This report covers a search for the biaxial strain in the (10-10) plane that gives TaVBe2C2 (P-6m2) a density of 8.560 g/cm³ within 0.020 g/cm³, based on PET-OMat-S calculations in UPET 0.3.1. No settings other than -0.75, 0, +0.75 and +1.5 % can be run.

Starting at 0 %, the result is 8.688 g/cm³.

Status: the value is too high. It is known that stretching a crystal usually lowers its density. Setting +1.5 % lies on the side this indicates, and its result is 8.515 g/cm³.

The results at 0 % and +1.5 % bracket the target. A run at +0.75 %, between them, yields 8.604 g/cm³.

Neither +0.75 % nor +1.5 % gives a result within tolerance, although the target of 8.560 g/cm³ lies between them and no setting exists in between. The better of the two is +0.75 %, at 8.604 g/cm³. A linear estimate places the target at approximately +1.12 %.